# Reaching a target lattice parameter a in ZrNbPb2O6 (P4/mmm) by varying the pressure

The question: at which pressure does the lattice parameter a of ZrNbPb2O6 (P4/mmm) reach 5.793 Å, within 0.007 Å? Calculations with SevenNet-l3i5 in SevenNet 0.13.0 answer it. Only the settings 0, 4, 8 and 12 GPa are open to us.

At 0 GPa, the first run yields 5.887 Å. At this point the value is too high. A known fact helps here: pressure usually shortens the lattice parameters. It points the search toward 8 GPa. The value for 8 GPa is 5.794 Å. This meets the target. At 8 GPa, the value is 5.794 Å. The search took two runs.